At which thickness of a film with (11-20) faces does the ionisation energy of AlGaPN (P3m1) reach 5.40 eV, within 0.03 eV? Calculations with PBEsol in Quantum ESPRESSO answer this. The available settings are 3.5, 5.2, 7 and 8.7 Å. No others can be used.

At 8.7 Å, the first run yields 5.01 eV.

The search started from an extreme setting. That run gave a value that was too low. All remaining settings therefore lie on one side. The next choice was 5.2 Å, which gave 5.41 eV.

The value falls within the tolerance. The search took two runs in all.